The task is to find, among 14 crystals of space group P4/mmm, one whose formation energy is -1.009 eV/atom within 0.090 eV/atom. The formation energy comes from PET-MAD-S 1.6 calculations in UPET 0.3.1, run for one candidate at a time.

For each candidate the mean atomic mass is already available, as listed here.

```
candidate  mean atomic mass (u)
SrCdF4                     46.0
Hf3TaC4                    95.6
Al2PtRu                    87.5
ScP2S4Cl                   33.8
Ti3Cu2W                    75.8
K2SnPbF6                   51.8
TaAl6W                     65.8
Zr2CN                      52.1
K2PdF4                     37.2
BaZrIn6                   114.7
KBr2Cl                     58.6
Sc2AlN3                    26.5
TaNbCN                     75.0
Y2Sc5GaN8                  36.5
```

The choice follows a trend seen in earlier results for crystals of space group P4/mmm: those with a higher mean atomic mass mostly have a higher formation energy as well. I started with Sc2AlN3 and got a formation energy of -1.853 eV/atom. The last result lies below the target. Going to a higher mean atomic mass, the choice is K2SnPbF6 with 51.8 u, giving -2.572 eV/atom. The value for K2SnPbF6 went away from the target despite its mean atomic mass, so that property alone does not settle it. The search goes on from here. Since the value falls short, a candidate with a higher mean atomic mass comes next. That is Hf3TaC4 (95.6 u), which gives -1.036 eV/atom. This is close enough to -1.009 eV/atom, and the search ends here after three runs.